This search covers 11 crystals of space group P-4m2. The target is a mean nearest-neighbour distance of 1.898 Å, within 0.040 Å. We run PET-OMAD-S in UPET 0.3.1 for one candidate at a time. Each candidate has a known mean atomic mass. You find it in the following table.

| candidate | mean atomic mass (u) |
|---|---|
| LiZr2Sb3 | 92 |
| CsKMgTe2 | 90 |
| Cs2Sr2Br3Cl3 | 79 |
| InBAs2 | 69 |
| ScInN2 | 47 |
| GaBSb2 | 81 |
| Ga3AlAs4 | 67 |
| GeSnO4 | 43 |
| GePb3 | 174 |
| MgHgS2 | 72 |
| ZnCd2HgS4 | 77 |

Among crystals of space group P-4m2, the mean nearest-neighbour distance is mostly larger where the mean atomic mass is higher. This is known from earlier results. We choose candidates with it in mind. The search begins with Ga3AlAs4, which gives 2.454 Å. This is too high. So we pick a crystal with a lower mean atomic mass: GeSnO4, with 43 u. It gives 1.923 Å. The search ends here, after two runs. This is the crystal we looked for.